Calculations with PBE in the unnamed code are used to find the isotropic strain at which Re (hcp) has a shortest interatomic distance of 2.840 Å, within 0.005 Å. The available settings are limited to -3, -2.5, -2, -0.5, 0, +0.5, +1, +1.5, +2, +2.5 and +3 %.

The initial calculation is performed at -2.5 % and yields 2.686 Å. The value obtained so far is too low. Since stretching the lattice lengthens the bonds, -0.5 % was run next, and 2.741 Å was obtained. From a straight line through the two most recent results, the target is expected near +3.10 %. At +3 %, the closest available setting, 2.837 Å is obtained. The tolerance is met, and the search is concluded after three runs.